Here the question is at what share of Mo replaced by Nb the lattice parameter a of MoO2 (single layer) comes to 2.834 Å within 0.007 Å, and it is answered by PBEsol calculations run in GPAW. Runs are restricted to 0, 25, 50, 75 and 100 %.

Starting at 100 %, the calculation yields 2.939 Å.
Here the opening run sat at a limit of the range and came out too high. The search therefore turns to the remaining side, where 50 % gives 2.875 Å.
A linear estimate from the last two points puts the target near 18 %, so the next run is at 25 %, the closest available setting. It yields 2.836 Å.
That is close enough to 2.834 Å, and the search concludes after three runs.

All runs described above are listed below in the order in which they were made.

```
share replaced (%)	a (Å)
100	2.939
50	2.875
25	2.836
```